## Finding the pressure that gives CuGe4Te2Se3 (I4mm) a chosen change in volume per atom

For CuGe4Te2Se3 (I4mm), the task is to find the pressure at which the change in volume per atom equals −3.743 % to within 0.200 %. The runs below are r2SCAN calculations done in VASP. Keep in mind that the settings are fixed in advance. Only 1, 2, 3 and 4 GPa can be used.

At 3 GPa, the first run gives a value of −5.510 %.
This is too low, and a single run does not show which way to go. So a second run is made at 1 GPa. It gives −2.027 %.
A linear estimate from the last two runs puts the target near 2.0 GPa. The nearest setting we can use is 2 GPa. It gives −3.877 %.
That meets the target: at 2 GPa, the value is −3.877 %.